Finding the pressure that gives Ba2ZrTaO6 (P4/mmm) a target lattice parameter c

Runs with PBE+rVV10L in VASP 6.6.1 are used to find the pressure at which the lattice parameter c of Ba2ZrTaO6 (P4/mmm) equals 8.23 Å within 0.01 Å. Calculations are available only at the following settings: 0, 2.5, 5 and 7.5 GPa.

The search begins at 0 GPa, with a result of 8.34 Å. So far the result is too high. It is known that pressure usually shortens the lattice parameters. The search therefore continues with 5 GPa and obtains 8.26 Å. A straight line through the last two runs reaches the target at about 6.9 GPa. The nearest available setting is 7.5 GPa, which gives 8.22 Å. With this value inside the tolerance, no further runs are needed.